### Search for the pressure that gives Ti2NiMo3 (P3m1) the wanted volume per atom

Calculations with PET-OMAD-S (UPET) were used to establish which pressure brings the volume per atom of Ti2NiMo3 (P3m1) to 14.67 Å³, with a tolerance of 0.04 Å³. Runs are restricted to 0, 2.5, 5 and 10 GPa.

The first run, at 0 GPa, gives 14.88 Å³. So far the result is too high, and pressure lowers the volume per atom. The search therefore moves to 5 GPa, where the value is 14.51 Å³. Joining the last two runs by a straight line gives an estimate of about 2.8 GPa, and the closest setting that can be used, 2.5 GPa, gives 14.69 Å³. This lies within the tolerance, so the search ends here.